The density of crystals of space group P4/mmm that contain palladium and selection of a candidate with the target value

A crystal with a density of 9.5 g/cm³, within 0.3 g/cm³, was searched for among 8 crystals of space group P4/mmm that contain palladium. To this end, the density was computed with SevenNet, using SevenNet-l3i5, for one candidate at a time.

The candidates are listed below together with their known mean atomic mass.

```
candidate  mean atomic mass (u)
PdPt                     150.75
AuPd                     151.69
Mn6PdRuN2                 56.51
Mn2CoPd                   68.81
Co5Pd                     66.85
FePd                      81.13
In2Pd                    112.02
Fe2CuPdN                  59.13
```

For crystals of space group P4/mmm that contain palladium, earlier results indicate that the density is mostly higher when the mean atomic mass is higher. This relation was applied in selecting the candidates.

For Mn6PdRuN2, the first candidate, the density was calculated as 8.0 g/cm³. The result lay below the target. Accordingly, a candidate with a higher mean atomic mass was selected, namely Mn2CoPd (68.81 u), which gave 8.5 g/cm³. As the value was too low, FePd was taken next because of its higher mean atomic mass of 81.13 u. A value of 9.7 g/cm³ was obtained. This crystal matches the target of 9.5 g/cm³ within the tolerance and was accordingly taken as the result of the search.